# Selecting from films with (100) faces by surface energy

We seek, among 11 films with (100) faces, a crystal with a surface energy of 0.256 J/m². A deviation of 0.030 J/m² is accepted. Each candidate is calculated separately with MACE-MPA-0+D3(BJ), using MACE. Earlier calculations give the mean nearest-neighbour distance for every candidate. The following table lists them.

```
candidate        crystal structure    film  mean nearest-neighbour distance (Å)
HgTe(100)              zinc blende   9.2 Å                               2.7892
Mg2Ge3O8(100)                 C2/m   9.7 Å                               1.9070
LaScAl2O6(100)                Imm2   8.0 Å                               1.9501
BaBiBrO2(100)                 I4mm   6.1 Å                               2.4526
Sr4Bi2O(100)                I4/mmm   7.6 Å                               2.8482
ScGaO3(100)                   C2/m  12.7 Å                               1.8967
HfO2(100)                   rutile  12.0 Å                               2.0335
In5SbAs2P2(100)               Imm2   8.7 Å                               2.5937
ScInO3(100)                   C2/m  17.2 Å                               2.0669
Mg2CdSeS2(100)              Cmc2_1  18.5 Å                               2.4545
ZrHfO4(100)                   Cmmm  10.3 Å                               2.0327
```

Among films with (100) faces, a larger mean nearest-neighbour distance mostly goes with a lower surface energy. We use this to guide the search.

A first calculation, for Mg2Ge3O8(100), gives a surface energy of 1.216 J/m². Too high. We move to a larger mean nearest-neighbour distance and select HgTe(100), with 2.7892 Å. There the value is 0.255 J/m². With this result the target is met. The search ends here.